We search for the biaxial strain in the (001) plane that brings the volume per atom of ZrO2 (P2_1/c) to 11.66 Å³ ± 0.03 Å³. All runs use rigid-ion Morse in LAMMPS. Calculations can be done at -1.5, 0, +1.5 and +3 % only.

The first run, at +3 %, gives 12.22 Å³. The current result is too high. It is known that stretching a crystal usually gives it more volume. This points to +1.5 %, which gives 11.99 Å³. A linear estimate from the last two runs puts the target near −0.7 %. We run at 0 %, the closest setting, and get 11.80 Å³. Drawing a straight line through the last two results gives about −1.1 %. At −1.5 %, the nearest setting, the result is 11.66 Å³. That is close enough to 11.66 Å³. No further runs are needed.